The task is to find the biaxial strain in its plane at which the ionisation energy of GeS (single layer) reaches 5.032 eV, within 0.007 eV. We answer this with PBE calculations in Quantum ESPRESSO. You can pick from -0.75, 0, +0.75 and +1.5 %, and no other settings are possible for the runs.

The first setting is 0 %, which gives 5.122 eV. Since the value is too high and one run gives no direction, we try +0.75 % next, which gives 5.155 eV. The last step went the wrong way, so we try -0.75 %, on the other side. That gives 5.036 eV. That is close enough to 5.032 eV, and the search ends after three runs.